Which of 9 crystals of three elements has a minimum direct gap of 2.8 eV, within 0.1 eV? We answer this one candidate at a time. Each calculation uses r2SCAN in the unnamed code.

The table gives the mean nearest-neighbour distance for each candidate. These values come from earlier calculations.

```json
[
  {"candidate": "MgZn2Te3 (Imm2)", "mean nearest-neighbour distance (Å)": 2.671},
  {"candidate": "Lu2Ge2O5 (P-3m1)", "mean nearest-neighbour distance (Å)": 2.263},
  {"candidate": "Zn3HgSe4 (Cm)", "mean nearest-neighbour distance (Å)": 2.480},
  {"candidate": "ThIn4C4 (I4/m)", "mean nearest-neighbour distance (Å)": 2.281},
  {"candidate": "TiGeO3 (cubic perovskite)", "mean nearest-neighbour distance (Å)": 2.086},
  {"candidate": "SrNiF6 (R-3m)", "mean nearest-neighbour distance (Å)": 1.884},
  {"candidate": "Si4GeC5 (R3m)", "mean nearest-neighbour distance (Å)": 1.894},
  {"candidate": "HfGeO4 (Pmn2_1)", "mean nearest-neighbour distance (Å)": 1.936},
  {"candidate": "InTlSe2 (I4/mcm)", "mean nearest-neighbour distance (Å)": 2.830}
]
```

For crystals of three elements, mean nearest-neighbour distances and minimum direct gaps mostly move in opposite directions in earlier results. So a larger mean nearest-neighbour distance points to a smaller minimum direct gap. The choice follows this rule.

We start with Si4GeC5. The result is 3.7 eV.

The value is too high. We choose ThIn4C4, whose mean nearest-neighbour distance is larger, at 2.281 Å. It returns 0.9 eV.

Draw a straight line through the last two points. It meets the target near a mean nearest-neighbour distance of 2.018 Å. TiGeO3 is closest, at 2.086 Å, and yields 2.5 eV.

A linear estimate asks for a mean nearest-neighbour distance of about 2.049 Å. Of the remaining crystals, HfGeO4 is nearest, with 1.936 Å. This gives 2.8 eV.

This matches the target of 2.8 eV. The crystal sought is found after four runs.